### Selection by volume per atom among crystals of space group F222 that contain oxygen

The volume per atom of 11 crystals of space group F222 that contain oxygen is computed candidate by candidate at the PBE+U level in VASP 6.6.1 until a value of 10.2 Å³ within 0.3 Å³ is obtained. The table below lists the previously known mean atomic mass of each candidate.

```json
[
  {"candidate": "Li4Mn3In3O12", "mean atomic mass (u)": 33.14},
  {"candidate": "RbK2Co2O4", "mean atomic mass (u)": 38.39},
  {"candidate": "Cs3Ni2O4", "mean atomic mass (u)": 64.46},
  {"candidate": "Li4V3Mn3O12", "mean atomic mass (u)": 24.43},
  {"candidate": "Li4Cr3Ni3O12", "mean atomic mass (u)": 25.08},
  {"candidate": "Na4Mn3Cr3O12", "mean atomic mass (u)": 27.49},
  {"candidate": "Li4Sc3Mn3O12", "mean atomic mass (u)": 23.61},
  {"candidate": "V3Mn3Tl4O12", "mean atomic mass (u)": 60.32},
  {"candidate": "Li4V3Zn3O12", "mean atomic mass (u)": 25.85},
  {"candidate": "Na4Cr3Fe3O12", "mean atomic mass (u)": 27.61},
  {"candidate": "Mn5CdO8", "mean atomic mass (u)": 36.79}
]
```

In previous results for crystals of space group F222 that contain oxygen, the mean atomic mass and the volume per atom tend to rise together, so a higher mean atomic mass is taken to indicate a larger volume per atom when candidates are selected.

The search begins with Mn5CdO8, for which a volume per atom of 12.2 Å³ is calculated. A lower mean atomic mass is sought next because the value is too high, and Na4Cr3Fe3O12, with a mean atomic mass of 27.61 u, gives 11.0 Å³. As the result is too high, Li4V3Mn3O12 is calculated next, its mean atomic mass of 24.43 u being lower. It yields 10.3 Å³. This crystal is therefore the one sought, and the search was ended after three runs.